Among 11 films with (11-20) faces, I am looking for one with an ionisation energy of 5.506 eV, within 0.050 eV. I calculate the ionisation energy one candidate at a time with r2SCAN in VASP. For each candidate, the band gap from earlier calculations is listed below.

| candidate | crystal structure | film | band gap (eV) |
|---|---|---|---|
| Li2HCl(11-20) | R-3m | 11.6 Å | 4.25 |
| MgZnTe2(11-20) | R3m | 8.8 Å | 2.61 |
| NiTeSe(11-20) | P3m1 | 3.7 Å | 0.20 |
| Ga2PN(11-20) | P3m1 | 3.5 Å | 2.62 |
| MgCd2Te2Se(11-20) | P3m1 | 4.5 Å | 2.75 |
| CdSe(11-20) | wurtzite | 6.4 Å | 2.16 |
| SrGeTeO6(11-20) | P312 | 10.2 Å | 2.32 |
| Al3BiSbAs(11-20) | P3m1 | 6.4 Å | 0.32 |
| ZnSiN2(11-20) | P3m1 | 6.1 Å | 1.65 |
| GaIn4P5(11-20) | R3m | 6.1 Å | 0.90 |
| SnPb4TeS4(11-20) | R3m | 4.2 Å | 1.60 |

To choose the next candidate, I relied on earlier results for films with (11-20) faces: in these, a larger band gap mostly comes with a higher ionisation energy.

First I calculated NiTeSe(11-20), and the ionisation energy is 4.756 eV.

Since the result is too low, I moved to ZnSiN2(11-20), whose band gap is larger at 1.65 eV. The result is 5.481 eV.

This crystal is the one that matches the target of 5.506 eV, so the search is complete.